Finding the pressure at which FeCo3Ge (Cmcm) reaches a given lattice parameter c

The target is a lattice parameter c of 4.027 Å for FeCo3Ge (Cmcm), within 0.003 Å, and the setting to find is the pressure. The runs used SevenNet-l3i5 in SevenNet. We can only run the calculations at 0, 2, 4 and 6 GPa.

Run one, at 0 GPa: 4.049 Å. The value so far is too high. Since pressure usually shortens the lattice parameters, the next run was 4 GPa, which gave 4.006 Å. From a straight line through the last two points, the target falls at about 2.0 GPa. At 2 GPa, the nearest setting, the result is 4.027 Å. That is close enough to 4.027 Å, so no further runs are needed.

All runs described above are listed below in the order they were made.

\begin{tabular}{lr}
\hline
pressure (GPa) & c (Å) \\
\hline
0 & 4.049 \\
4 & 4.006 \\
2 & 4.027 \\
\hline
\end{tabular}